Finding the pressure that gives KBr (rock salt) the right density

At what pressure does KBr (rock salt) arrive at a density of 3.1 g/cm³, give or take 0.1 g/cm³? The search below answers this with MACE-MPA-0 calculations in MACE 0.3.16. Because runs can only be performed at 0, 1, 2 and 3 GPa, the question comes down to choosing among these settings.

The first run, at 2 GPa, gives 2.9 g/cm³.

It is known that pressure raises the density. Since the value found so far is too low, the search shifts accordingly to 3 GPa, where the result is 3.1 g/cm³. That falls inside the tolerance, which brings the search to a close.